# Shear strain between [110] and [001] as a control on the mean nearest-neighbour distance of YAg2 (I4/mmm)

The aim is to find the shear strain between [110] and [001] at which YAg2 (I4/mmm) attains a mean nearest-neighbour distance of 3.0468 Å, to within 0.0020 Å. Calculations with MACE-MPA-0 in MACE 0.3.16 provide the answer. We restrict the runs to 0, +0.75, +1.5 and +2.25 %, and no intermediate settings are computed.

The first run, at 0 %, gives 3.0517 Å. With the first run at the edge of the range and its value too high, every remaining candidate lies on one side. The search turns to +1.5 % and obtains 3.0309 Å. The target lies between the results at 0 % and +1.5 %, so the next run is at +0.75 %, between them. It gives 3.0411 Å. The neighbouring settings 0 % and +0.75 % give results on either side of 3.0468 Å, but neither falls within the tolerance. The closer of the two is 0 %, with 3.0517 Å. A straight line between the two results reaches the target at about +0.35 %.